Search over biaxial strain in the (0001) plane for a target volume per atom of GaInSb2 (R3m)

Target: volume per atom of GaInSb2 (R3m) equal to 32.74 Å³ (tolerance 0.07 Å³). Varied: biaxial strain in the (0001) plane. Method: r2SCAN, VASP 6.6.1. No runs are provided outside the set -1.5, -0.75, 0, +0.75 and +1.5 %.

The search starts at 0 %, which gives 32.06 Å³. +0.75 % is chosen next. The value so far is too low, and stretching a crystal usually gives it more volume. The run with +0.75 % gives 32.41 Å³. Fitting a straight line to the last two results puts the target near +1.46 %. The run at +1.5 %, the closest available setting, gives 32.76 Å³. This value meets the target within the tolerance, and the search is finished after three runs.